Setting the mean nearest-neighbour distance of In5SbP4 (I-4m2) with the strain along [100] under uniaxial stress: a worked example

Here is our question. At which strain along [100] under uniaxial stress does the mean nearest-neighbour distance of In5SbP4 (I-4m2) reach 2.578 Å, within 0.001 Å? We answer it with PBEsol calculations in VASP 6.6.1. Keep in mind that only a few settings are available. They are -2, -1, 0, +1 and +2 %.

First we try 0 %. We obtain 2.583 Å. The current value is too high. Here the physics helps, since stretching a crystal usually moves its atoms apart. The next setting is therefore -2 %. It gives 2.572 Å. Let us use a straight line through the last two results. It suggests about -0.9 %. The closest setting we can run is -1 %. The result there is 2.578 Å. This value lies within the tolerance. The search ends after three runs.